# Picking a crystal from crystals that contain oxygen by its mean nearest-neighbour distance

Among 16 crystals that contain oxygen, I wanted one with a mean nearest-neighbour distance of 2.8805 Å, to within 0.0600 Å. The mean nearest-neighbour distance was calculated with r2SCAN+D3(BJ)-ATM in the unnamed plane-wave code for one candidate at a time. This table gives the mean atomic mass of each candidate, known before the search.

<table>
<tr><th>candidate</th><th>mean atomic mass (u)</th></tr>
<tr><td>KBa4Bi3O (I4/mcm)</td><td>136.82</td></tr>
<tr><td>Cs2O (Pnnm)</td><td>93.94</td></tr>
<tr><td>Ga2SiGeO7 (Cm)</td><td>32.01</td></tr>
<tr><td>BaSrZrHfO6 (F-43m)</td><td>59.07</td></tr>
<tr><td>ZrTi3N4O2 (Amm2)</td><td>32.29</td></tr>
<tr><td>SrCaTi2O6 (Cmmm)</td><td>31.94</td></tr>
<tr><td>MgZrTiO5 (Cmc2_1)</td><td>30.42</td></tr>
<tr><td>ZrTi3O8 (Cm)</td><td>30.23</td></tr>
<tr><td>MgCO3 (R-3c)</td><td>16.86</td></tr>
<tr><td>SrHfO3 (Pnma)</td><td>62.82</td></tr>
<tr><td>ZrSO (P4/nmm)</td><td>46.43</td></tr>
<tr><td>Mg2Zn2CdO5 (Imm2)</td><td>37.18</td></tr>
<tr><td>TaNbO5 (P1)</td><td>50.55</td></tr>
<tr><td>SrTiO3 (I4/mcm)</td><td>36.70</td></tr>
<tr><td>MgZnH4O4 (C2/m)</td><td>15.77</td></tr>
<tr><td>NaYO2 (R-3m)</td><td>35.97</td></tr>
</table>

Among crystals that contain oxygen, a higher mean atomic mass has mostly gone with a larger mean nearest-neighbour distance in earlier results, so I let that guide which candidate to try.

1. For MgCO3, the first one I calculated, the mean nearest-neighbour distance is 1.4459 Å.
2. To bring the value up I chose KBa4Bi3O, with a higher mean atomic mass (136.82 u). It gives 2.9073 Å.

This is the crystal I was looking for, so the search ends here.